We determine the strain along [0001] under uniaxial stress at which the mean nearest-neighbour distance of Al2O3 (R-3) reaches 1.8562 Å within 0.0004 Å, using PBEsol calculations in VASP. Calculations are available only at the following settings: -1, 0, +1 and +2 %.

The first setting, 0 %, yields 1.8537 Å. The result so far is too low. Given that stretching a crystal usually moves its atoms apart, +1 % is chosen next and yields 1.8564 Å. As this is within tolerance of the target value, no further runs are needed. The interpolated setting for exactly 1.8562 Å is about +0.93 %.